The aim is to find the pressure at which the lattice parameter b of Sc2Sb2Te3Se3 (Pm) equals 4.02 Å to within 0.01 Å. Calculations were performed with r2SCAN+D3(BJ) in VASP. The computed settings are restricted to 0, 1, 2 and 4 GPa.

The initial calculation at 2 GPa yields 3.99 Å.

It is known that pressure usually shortens the lattice parameters. As the value so far is too low, the next run used 1 GPa and yielded 4.02 Å.

The result agrees with the target of 4.02 Å within the tolerance, so no further runs were made.